# Finding a crystal with a set maximum zone-centre phonon frequency without LO shift among crystals of 5 elements

Search over 14 crystals of 5 elements for a maximum zone-centre phonon frequency without LO shift of 708.7 cm⁻¹, to within 20.0 cm⁻¹. Calculations: MACE-MPA-0 in MACE 0.3.16, one crystal at a time. Bulk modulus for each candidate, from earlier calculations:

<table>
<tr><th>candidate</th><th>structure</th><th>bulk modulus (GPa)</th></tr>
<tr><td>Al12BiSb4AsP6</td><td>Cm</td><td>70.3</td></tr>
<tr><td>Ba2LaCu2BiO7</td><td>Pmm2</td><td>94.5</td></tr>
<tr><td>Al2Ga3InP3N3</td><td>P31m</td><td>87.8</td></tr>
<tr><td>BaSrZrGeO6</td><td>F-43m</td><td>153.3</td></tr>
<tr><td>Ba2LaNbCu2O8</td><td>P4/mmm</td><td>117.7</td></tr>
<tr><td>BaYCuRuO5</td><td>P4mm</td><td>110.2</td></tr>
<tr><td>CoPdPt2Si2Ge2</td><td>Pm</td><td>161.1</td></tr>
<tr><td>BaSrHfTaO6</td><td>F-43m</td><td>154.8</td></tr>
<tr><td>Al3B3Bi2SbAs3</td><td>Cm</td><td>68.5</td></tr>
<tr><td>Ta2NbV2CrC4</td><td>Pm</td><td>271.4</td></tr>
<tr><td>VPdPt2Si2Ge2</td><td>Pm</td><td>150.0</td></tr>
<tr><td>ZrHfSiGeS8</td><td>I-4</td><td>91.6</td></tr>
<tr><td>TaNbAl2Pb4O12</td><td>I4/mmm</td><td>167.7</td></tr>
<tr><td>ZnAl3GaCdO8</td><td>R3m</td><td>168.6</td></tr>
</table>

Earlier results for crystals of 5 elements show that those with a higher bulk modulus mostly have a higher maximum zone-centre phonon frequency without LO shift. Used this to choose the next candidate.

Started with Al3B3Bi2SbAs3. Its maximum zone-centre phonon frequency without LO shift comes out at 380.0 cm⁻¹. Result below target. Next candidate ZnAl3GaCdO8, whose bulk modulus of 168.6 GPa is higher. It gives 759.8 cm⁻¹. The last two results, joined by a straight line, meet the target at a bulk modulus of about 155.1 GPa. Of the remaining crystals, BaSrHfTaO6 (154.8 GPa) is closest. It gives 696.4 cm⁻¹. This crystal meets the target of 708.7 cm⁻¹. Search ended after three runs.